For GaN (wurtzite), the aim is to locate the strain along [11-20] under uniaxial stress at which the density equals 5.91 g/cm³ within 0.01 g/cm³. The runs below were done with PBE in VASP 6.6.1. Calculations for this entry are available only at -1.2, 0, +1.2 and +2.4 %.

A first calculation at +1.2 % returns 5.87 g/cm³. The value so far is too low, and since stretching a crystal usually lowers its density, the next setting to try is 0 %, which gives 5.91 g/cm³. The result lies within the allowed deviation from the target, so the search ends after two runs.